We want to find the strain along [11-20] under uniaxial stress at which the volume per atom of ZnS (wurtzite) reaches 19.467 Å³, within 0.010 Å³. To answer this, we run calculations with r2SCAN in VASP 6.6.1. Only the settings -1.2, 0, +1.2 and +2.4 % are open to us for calculations.

We begin with a run at 0 %, which gives 19.568 Å³.

So far the result is too high. We know that stretching a crystal usually gives it more volume. This points to -1.2 %, which yields 19.463 Å³. This meets the target of 19.467 Å³ within the tolerance, and the search finishes after two runs.